## Finding the biaxial strain in the (001) plane that gives Si2Ge3SnN8 (Imm2) a chosen mean nearest-neighbour distance

The question now is at which biaxial strain in the (001) plane the mean nearest-neighbour distance of Si2Ge3SnN8 (Imm2) reaches 1.908 Å, to within 0.001 Å. I answer it with PBEsol calculations in VASP 6.6.1. The runs I have available cover -2, -1, 0, +1 and +2 % and nothing in between.

At 0 % I obtain 1.913 Å. Since the value is too high and stretching a crystal usually moves its atoms apart, I shift to -2 %. The result there is 1.902 Å.

A straight line through the last two runs reaches the target at about -0.9 %. The nearest setting available is -1 %, which gives 1.908 Å. This is close enough to the target of 1.908 Å, and the search ends after three runs.

I collect every run from the steps above in the following table, in the order in which they were made.

```
strain (%)  mean nearest-neighbour distance (Å)
0                                         1.913
-2                                        1.902
-1                                        1.908
```